The target is a formation energy of -0.43 eV/atom, within 0.05 eV/atom. The candidates are 10 crystals that contain indium. They are calculated one after the other with MACE-MPA-0 in MACE. Earlier calculations give the mean nearest-neighbour distance for each candidate. The values are listed below.

| candidate | mean nearest-neighbour distance (Å) |
|---|---|
| InAuS2 (P3m1) | 2.485 |
| In7Au4Sn (P-43m) | 2.901 |
| AlGaIn2As2P2 (Fmm2) | 2.474 |
| Sc4AlInN6 (Cmmm) | 2.179 |
| ScAl5In2N8 (P2/m) | 2.100 |
| GdGa2InO6 (Cm) | 1.970 |
| InCu2Au2Sn (I4mm) | 2.721 |
| Sc2InCo (P4/mmm) | 2.828 |
| AlGaIn2S6 (R3) | 2.469 |
| GaInTe3 (R3c) | 2.746 |

Earlier work on crystals that contain indium links mean nearest-neighbour distance to formation energy. A larger mean nearest-neighbour distance mostly comes with a higher formation energy. The choice of candidates follows this.

We start with In7Au4Sn, which gives -0.24 eV/atom. This is too high. The next candidate should have a smaller mean nearest-neighbour distance. Sc2InCo, at 2.828 Å, gives -0.41 eV/atom. Its result lies within the tolerance of the target value, -0.43 eV/atom. This crystal is the one sought.